Which of 9 crystals of two elements has a Debye temperature of 259 K, to within 10 K? To find out, the Debye temperature is calculated for one candidate at a time with LDA in CP2K.

For each candidate, the volume per atom has already been calculated. Those values are as follows.

```
candidate    structure  volume per atom (Å³)
Si3N4            Fd-3m                   8.1
LaAs         rock salt                  28.0
SnS               Pnma                  23.0
GaAs       zinc blende                  22.2
InN           wurtzite                  15.3
Mn3Fe       Cu3Au type                  10.0
SnC           wurtzite                  15.2
Ge3C              P3m1                  16.2
Ge7C            Pmn2_1                  18.9
```

Looking at earlier results for crystals of two elements, a larger volume per atom generally comes with a lower Debye temperature. This trend, limited to crystals of two elements, shapes the search.

For Si3N4, the first crystal calculated, the Debye temperature is 1318 K.

The last result is too high. Going to a larger volume per atom means SnS, with 23.0 Å³, and its result is 256 K.

That settles it: this is the crystal that meets the target of 259 K.